### Biaxial strain in the (001) plane needed for a target volume per atom in TiSiO4 (Pmma)

At which biaxial strain in the (001) plane does TiSiO4 (Pmma) have a volume per atom of 20.92 Å³, within 0.01 Å³? To be answered by vdW-DF-cx calculations in SIESTA. Runs are available only at 0, +0.75, +1.5 and +2.25 %.

Run 1, at 0 %: 20.77 Å³.

+1.5 % was chosen next because stretching a crystal usually gives it more volume and the value so far is too low. It gives 20.91 Å³. This is within the tolerance around the target of 20.92 Å³, so the search ends here after two runs.